This section determines the strain along [0001] under uniaxial stress at which Si2SnPbC2 (P3m1) attains a density of 6.96 g/cm³, with a tolerance of 0.01 g/cm³. All runs use rev-vdW-DF2 in VASP. The available runs are limited to -3.6, -2.4, -1.2 and 0 %.

Starting at 0 %, we obtain 6.73 g/cm³.

The value so far is too low. It is known that stretching a crystal usually lowers its density. The next setting is therefore −2.4 %, on the side this points to. It gives 6.88 g/cm³.

By a linear estimate, the target lies at about −3.7 %. The closest setting we can use is −3.6 %, which gives 6.96 g/cm³.

This lies within the tolerance. The search ends here.